Using GPAW at the rSCAN level, we search for the number of layers at which TaTe2 (P6_3/mmc) attains a density of states near the Fermi level of 0.85 states/eV per atom, to within 0.01 states/eV per atom. The geometries used here were obtained from earlier relaxations with PBE+D3(BJ). Runs are available exclusively at 1, 2, 3 and 5 layers, and no intermediate settings were examined.

The search begins at 1 layer, where the value is 0.93 states/eV per atom.

With the extreme setting yielding an excessive value in the first run, the remaining candidates all lie on a single side. The subsequent calculation at 3 layers returns 0.79 states/eV per atom.

The results at 1 layer and 3 layers bracket the target. A run at 2 layers, lying between the two, returns 0.85 states/eV per atom.

The result agrees with 0.85 states/eV per atom to within the tolerance, so the search ends here, after three runs in total.